This section looks for the share of Rb replaced by K that brings the volume per atom of RbTiPBr2 (P-6m2) to 28.129 Å³ within 0.060 Å³. Each run is a PBEsol calculation in VASP. The available settings are 0, 33.3, 66.7 and 100 %. Nothing in between can be computed.

Our starting point is 0 %, with a result of 28.916 Å³. The first run, at the outermost setting, gave a value that is too high. With that, the search can only move in one direction. Next comes 66.7 %, with a result of 28.115 Å³. That falls within the tolerance, so the search is finished.